## Exercise: tuning the lattice parameter a of GaB5As6 (Cm) through the share of As replaced by Sb

Problem: at which share of As replaced by Sb does the lattice parameter a of GaB5As6 (Cm) reach 14.23 Å, within 0.06 Å? We answer this with calculations using r2SCAN in the unnamed code. The calculations are limited to the settings 0, 33.3, 50, 83.3 and 100 %.

A first calculation at 33.3 % yields 13.46 Å. We are below the target. To find the direction, we make a second run at 0 %. It yields 13.04 Å. A linear estimate from the last two runs gives about 94 %. The nearest setting we can use is 100 %. There the value is 14.22 Å. This is within the tolerance. The search ends here.

All runs from this exercise are collected in the following table. The order is the order of calculation.

| share replaced (%) | a (Å) |
|---|---|
| 33.3 | 13.46 |
| 0 | 13.04 |
| 100 | 14.22 |